The aim of this part of the work was to locate the pressure for which the density of HgPbSe2 (R-3m) equals 8.51 g/cm³ within a tolerance of 0.04 g/cm³. The calculations were carried out with LAK in VASP. Since runs are possible only at 0, 1.5, 3 and 6 GPa, the answer is restricted to these values.

An initial calculation at 0 GPa yields 8.26 g/cm³. It is known that pressure raises the density. As the current result was too low, this pointed to 3 GPa as the next setting, and the run there gave 8.71 g/cm³. A straight line through the last two results reaches the target at about 1.7 GPa. The nearest available setting is 1.5 GPa, which gives 8.50 g/cm³. The result is thus within the tolerance, and the search concluded after three runs in total.